## Biaxial strain in the (010) plane required for a target volume per atom in ZnCd2Cl6 (C2/m)

For ZnCd2Cl6 (C2/m), the biaxial strain in the (010) plane is varied until the volume per atom is within 0.04 Å³ of 23.60 Å³. The runs use PBE+D3(BJ) in Quantum ESPRESSO. No runs can be made at settings other than -0.8, 0, +0.8 and +1.6 %.

A first run at 0 % yields 23.85 Å³. So far the result is too high. It is known that stretching a crystal usually gives it more volume. This points to -0.8 % as the next setting, and it gives 23.58 Å³. The value falls inside the tolerance, which ends the search. The exact target of 23.60 Å³ lies at about -0.741 % when interpolated between the runs.